One of 11 films with (111) faces is wanted with an electron affinity of 3.39 eV, within 0.20 eV. Candidates are calculated one at a time with PBE, using Quantum ESPRESSO.

The table below gathers the mean nearest-neighbour distance of each candidate, taken from earlier calculations.

| candidate | crystal structure | film | mean nearest-neighbour distance (Å) |
|---|---|---|---|
| Mg2Pb(111) | antifluorite | 8.0 Å | 2.92 |
| BaF2(111) | fluorite | 7.2 Å | 2.66 |
| CsRbS(111) | – | 9 Å, Cs at the surface | 3.42 |
| CdF2(111) | – | 10 Å, F at the surface | 2.37 |
| PbF2(111) | fluorite | 6.9 Å | 2.45 |
| Cs2SnI6(111) | Fm-3m | 7.0 Å | 3.15 |
| RbKS(111) | – | 9 Å, K at the surface | 3.35 |
| Cd3Cl2F4(111) | – | 10 Å, Cl at the surface | 2.44 |
| Si4Cl(111) | – | 13 Å, H-capped, Cl at the surface | 2.25 |
| CaF2(111) | fluorite | 9.4 Å | 2.37 |
| Rb2TiCl6(111) | Fm-3m | 5.9 Å | 2.60 |

Among films with (111) faces, the mean nearest-neighbour distance and the electron affinity tend to move in opposite directions in earlier results, so a larger mean nearest-neighbour distance points to a smaller electron affinity. This helps decide where to look.

1. First in line is Rb2TiCl6(111), with a calculated electron affinity of 4.47 eV.
2. Since the value is above the target, the search moves to a crystal with a larger mean nearest-neighbour distance, namely Mg2Pb(111) (2.92 Å), which gives 3.41 eV.

This is within the tolerance of the target value, so this crystal is the answer.